Calculations with PBE in CP2K 2026.2 were run one candidate at a time to find which of 15 crystals that contain lead gives a volume per atom of 26.703 Å³ within 0.900 Å³.

For all candidates, the mean atomic mass was available beforehand, as listed below.

| candidate | structure | mean atomic mass (u) |
|---|---|---|
| ScPbO3 | cubic perovskite | 60.0 |
| SnPb3 | R3m | 185.1 |
| CdPbS2 | P3m1 | 95.9 |
| HgSnPb4Te6 | P-3m1 | 159.5 |
| Pb7SeS6 | C2/m | 123.0 |
| Si2Ge4SnPb | Pm | 84.1 |
| Pb5Se4S | R-3m | 138.4 |
| TiNbPb2O6 | P4/mmm | 65.1 |
| PbTiO3 | cubic perovskite | 60.6 |
| Si3Ge2PbC2 | Cm | 57.6 |
| GePbBiP | R3m | 129.9 |
| NbSi2Ge4Pb | Pm | 80.8 |
| Si2Sn3Pb3 | P3m1 | 129.2 |
| PtPbH6 | R-3m | 51.0 |
| ScNbPb2O6 | Amm2 | 64.8 |

Earlier results for crystals that contain lead showed that those with a higher mean atomic mass mostly had a larger volume per atom. This trend was used to choose the next candidate.

ScPbO3 was calculated first. Its volume per atom came out at 14.283 Å³.

The value was below the target. Pb7SeS6 followed, with a higher mean atomic mass of 123.0 u, and yielded 27.934 Å³.

With the result too high, the search moved to a lower mean atomic mass: CdPbS2 (95.9 u), which gave 31.095 Å³.

With CdPbS2, the value moved away from the target even though the mean atomic mass suggested otherwise. The search continued with this in mind. Since the value exceeded the target, NbSi2Ge4Pb was chosen for its lower mean atomic mass of 80.8 u. The result was 22.438 Å³.

A straight line through the last two results put the target at a mean atomic mass of about 88.2 u. Of the remaining candidates, Si2Ge4SnPb came nearest (84.1 u) and gave 26.474 Å³.

The requirement was met, and no further crystals were examined.